## Finding the biaxial strain in the (001) plane that gave ZrO2 (rutile) a set mean nearest-neighbour distance

Aim of this series: the biaxial strain in the (001) plane giving ZrO2 (rutile) a mean nearest-neighbour distance of 2.0793 Å within 0.0020 Å, found from runs with rigid-ion Morse in LAMMPS 22 Jul 2025. Settings available for the runs: -1, -0.5, 0, +0.5 and +1 %. Nothing in between could be run.

First run at 0 %: 2.0912 Å.

Since the value was too high and stretching a crystal usually moves its atoms apart, the setting was moved to −0.5 %. That run gave 2.0834 Å.

The change went toward the target but did not reach it. A run further on, at −1 %, gave 2.0757 Å.

The search ended without a match. The target, 2.0793 Å, lay between the results for −1 % and −0.5 %, two neighbouring settings, yet both missed it by more than the tolerance. −1 % came closest at 2.0757 Å. Linear interpolation put the target at roughly −0.77 %.